Among 12 crystals of space group C2/m, we want one whose formation energy comes to −1.125 eV/atom, within 0.070 eV/atom. Calculations run one candidate at a time with r2SCAN in GPAW. The mean atomic mass of each candidate is known beforehand and is shown below.

| candidate | mean atomic mass (u) |
|---|---|
| Ge8TeSe7 | 78.8 |
| CdPb3Se4 | 131.2 |
| ZrHfTiN3 | 59.9 |
| Ag3SbTe4 | 119.5 |
| InSb | 118.3 |
| W3MoSi6Ge2 | 80.1 |
| Hf2Ti5N7 | 49.6 |
| HfNb2N3 | 67.7 |
| TaNb2W3 | 153.0 |
| GaIn2Te3 | 113.7 |
| Mg2ZnCdS4 | 44.3 |
| Ta2Nb3N5 | 71.1 |

Among crystals of space group C2/m, a higher mean atomic mass has mostly gone with a higher formation energy in earlier results. We use that to guide the choice.

The first candidate is ZrHfTiN3, and its formation energy comes out as −1.825 eV/atom.

That is too low, so a crystal with a higher mean atomic mass is next: W3MoSi6Ge2, whose mean atomic mass is 80.1 u. It gives −0.224 eV/atom.

From a straight line through the last two results, the target lies at a mean atomic mass of about 68.7 u. The best match left is HfNb2N3, with 67.7 u, and it gives −1.419 eV/atom.

Drawing a straight line through the last two points, the target should sit at a mean atomic mass near 70.8 u. The closest remaining candidate is Ta2Nb3N5 at 71.1 u, which gives −1.077 eV/atom.

That matches the target of −1.125 eV/atom, and the search ends after four runs.